Which of the 11 crystals of space group P-6m2 has a maximum zone-centre phonon frequency without LO shift of 694 cm⁻¹, within 10 cm⁻¹? We calculate the maximum zone-centre phonon frequency without LO shift of one candidate after another with SevenNet-0+D3(BJ) in SevenNet.

The following table gives the mean nearest-neighbour distance of every candidate, as found in earlier calculations.

```
candidate  mean nearest-neighbour distance (Å)
InTe                                    2.8257
Sc2GaInO6                               2.0436
GaInBi2O6                               2.1069
LiBiO2                                  2.2703
Lu4P2O3                                 2.3487
MoSeS                                   2.4699
WMoTe2Se2                               2.6331
InSe                                    2.6634
In2SeS                                  2.5976
WMoSe4                                  2.5353
InS                                     2.5306
```

Within crystals of space group P-6m2, those with a larger mean nearest-neighbour distance have in earlier results mostly shown a lower maximum zone-centre phonon frequency without LO shift, so the mean nearest-neighbour distance serves as a guide when choosing among the candidates. Beginning with Lu4P2O3, we find a maximum zone-centre phonon frequency without LO shift of 568 cm⁻¹. That is too low, so the next candidate should have a smaller mean nearest-neighbour distance: LiBiO2, with 2.2703 Å, which gives 339 cm⁻¹. The result for LiBiO2 does not follow the expected trend and lies further from the target. So the mean nearest-neighbour distance is not all that counts, and the search goes on. Since the result is below the target, we turn to a crystal with a smaller mean nearest-neighbour distance, namely Sc2GaInO6 (2.0436 Å). It gives 696 cm⁻¹. We have therefore found the crystal in question and can stop here.